## Locating a given density of states near the Fermi level among crystals with the zinc-blende structure

Calculations with WC in FLEUR are used to find, among 9 crystals with the zinc-blende structure, one whose density of states near the Fermi level equals 0.506 states/eV per atom within 0.030 states/eV per atom. One candidate is calculated at a time. The geometries used here were obtained from an earlier relaxation with PBEsol. Listed below is the mean atomic mass of each candidate, which is known beforehand.

| candidate | mean atomic mass (u) |
|---|---|
| FeSi | 42.0 |
| NiSe | 68.8 |
| CuO | 39.8 |
| NiSb | 90.2 |
| CuSe | 71.3 |
| TaGe | 126.8 |
| GeSn | 95.7 |
| CuS | 47.8 |
| HfN | 96.2 |

The search draws on a tendency seen in earlier results for crystals with the zinc-blende structure, where those with a higher mean atomic mass mostly have a lower density of states near the Fermi level.

GeSn is taken first. Its density of states near the Fermi level comes out as 0.048 states/eV per atom. Since the result is below target, NiSe is chosen for its lower mean atomic mass of 68.8 u. It gives 0.970 states/eV per atom. A linear estimate from the last two results places the target near a mean atomic mass of 82.3 u. The closest remaining candidate is NiSb, at 90.2 u, which yields 0.808 states/eV per atom. The search closes here without a result. According to the results collected and the rule used to guide the search, a crystal meeting the aim would have a mean atomic mass from 90.2 u to 95.7 u, and no untried candidate lies in this range. The closest approach, 0.808 states/eV per atom, belongs to NiSb.